Adjusting strain along [001] under uniaxial stress to reach a target volume per atom in AlHO2 (Pa-3)

For AlHO2 (Pa-3), the question is which strain along [001] under uniaxial stress gives a volume per atom of 6.975 Å³, with a tolerance of 0.005 Å³. The runs use SevenNet-l3i5 in SevenNet 0.13.0. Calculations are available only at 0, +0.8, +1.6 and +2.4 %.

The search begins at +0.8 %, which gives 6.915 Å³.

The value found up to this point is too low. Stretching a crystal usually gives it more volume, so the search moves to +2.4 %, where the result is 6.976 Å³.

Since the value is now within the tolerance, no further runs are needed. The search took two runs in all.